A target minimum direct gap of 1.707 eV, with a tolerance of 0.009 eV, is set for MgCdSn2O6 (R3). The required biaxial strain in the (0001) plane is located by calculations with PBEsol+D3 in SIESTA 5.4.2. The calculations were performed on structures relaxed in advance with PBEsol. No settings other than -1, -0.5, 0, +0.5 and +1 % can be used for runs.

The initial calculation is performed at -1 % and yields 1.830 eV. The first run was made at one end of the available settings, and its value was too high. Only settings on one side remain, so -0.5 % was run next. It gave 1.792 eV. By linear estimate, the target should be reached at about +0.62 %. The next run is therefore made at +0.5 %, which gives 1.704 eV. The result is close enough to 1.707 eV, so the search is ended. In total, three runs were made.